The minimum direct gap of BaZrO3 (cubic perovskite) should reach 3.09 eV, within 0.02 eV. The biaxial strain in the (001) plane needed for this is found by PBE calculations in VASP. Results can be obtained for 0, +1.5, +3 and +4.5 %, but not for intermediate or other settings.

The run at 0 % comes first and gives 3.38 eV. With the value of the first run too high at the extreme setting, the search can proceed in one direction only. It continues with +3 %, giving 3.15 eV.

The change went the right way but fell short, so the next run is at +4.5 %, giving 3.05 eV. No available setting reaches the target of 3.09 eV within tolerance. The results for the neighbouring settings +3 % and +4.5 % bracket it, but neither is close enough. The closest is +4.5 %, with 3.05 eV, and a straight line between the two results reaches the target at about +3.9 %.